**Pressure as a route to a target lattice parameter a in Cu (fcc)**

The aim is to find the pressure at which Cu (fcc) has a lattice parameter a of 3.571 Å, within 0.004 Å. Each run is a PET-MAD-S 1.6 calculation in UPET. The search is limited to the settings 0, 2.5, 5, 7.5 and 10 GPa, since runs are possible there and nowhere else.

The first setting is 0 GPa, and it gives 3.579 Å.

So far the result is too high. It is known that pressure usually shortens the lattice parameters. This points to 5 GPa as the next setting, which gives 3.537 Å.

Since the target falls between the values at 0 GPa and 5 GPa, the next setting is 2.5 GPa. It gives 3.557 Å.

The search ends without a match. Between 0 GPa and 2.5 GPa, two adjacent settings, the result passes 3.571 Å, yet neither lands within the tolerance. 0 GPa comes closest, giving 3.579 Å. Interpolating linearly between them gives a setting of about 0.9 GPa.